This search asks which biaxial strain in the (0001) plane gives MgZnO2 (R3m) a mean nearest-neighbour distance of 1.9985 Å, to within 0.0008 Å. Each step is a MACE-MPA-0 calculation in MACE. Each candidate setting must come from this list: 0, +0.5, +1 and +1.5 %.

Starting at 0 %, we get 1.9923 Å. So far the result is too low, and physics points the way: stretching a crystal usually moves its atoms apart. The search therefore tries +0.5 % and obtains 1.9963 Å. A linear estimate from the last two results points to about +0.77 %. We run the closest setting, +1 %, and get 2.0003 Å. Neither +0.5 % nor +1 % hits the target within the tolerance, although these neighbouring settings bracket 1.9985 Å. The closest result belongs to +1 %, at 2.0003 Å. Drawing a straight line between the two gives an estimate of about +0.77 % for where the target lies.